Finding the pressure that gives TiTaNbN3 (P3m1) the wanted density

This search looks for the pressure that brings the density of TiTaNbN3 (P3m1) to 9.78 g/cm³, within 0.01 g/cm³, using PET-OMat-S in UPET. Runs are possible only at 0, 3, 6 and 9 GPa.

At 0 GPa the result is 9.59 g/cm³. Next run: 3 GPa, chosen because the value is too low and pressure raises the density. It gives 9.69 g/cm³. The last two runs give a linear estimate of about 5.7 GPa. Nearest available: 6 GPa, with 9.78 g/cm³. Target reached within the tolerance after three runs, so no further runs are needed.